Selecting from crystals of space group Pnnm by maximum atomic spin moment

Target: a maximum atomic spin moment of 1.6 μB, tolerance 0.1 μB, among 8 crystals of space group Pnnm. The calculations use PBE in CP2K 2026.2 and treat one candidate at a time. The density of states near the Fermi level of each candidate is known from earlier calculations and appears below.

```
candidate,DOS within 0.2 eV of the Fermi level (states/eV per atom)
Ag3Ir,0.55
FeSb2,0.70
CoTe2,0.54
CrSb2,0.34
VS2,0.80
VSe2,0.39
MnS2,0.28
CrGeTe2,0.26
```

Among crystals of space group Pnnm, earlier results show that a higher density of states near the Fermi level mostly goes with a smaller maximum atomic spin moment. This guides the choice.

The search begins with Ag3Ir, whose maximum atomic spin moment is 0.5 μB. The result stays under the target. The next candidate, VSe2, has a lower density of states near the Fermi level (0.39 states/eV per atom) and gives 1.7 μB. The value falls within the tolerance, which makes this the crystal the search looks for.